Goal: find the biaxial strain in the (0001) plane at which SnSe2 (P6_3mc) has a mean nearest-neighbour distance of 2.67 Å, within 0.01 Å. We use MACE-MPA-0+D3(BJ) calculations in MACE. Values are available at -4.5, -3, -1.5 and 0 %. Other settings have no entries.

Run 1 is at -1.5 %. The result is 2.70 Å.

The value so far is too high. Since stretching a crystal usually moves its atoms apart, the next run uses -3 %. It gives 2.69 Å.

This is closer, but not close enough. We go further, to -4.5 %. The result is 2.67 Å.

The result is within the tolerance, so no further run is needed.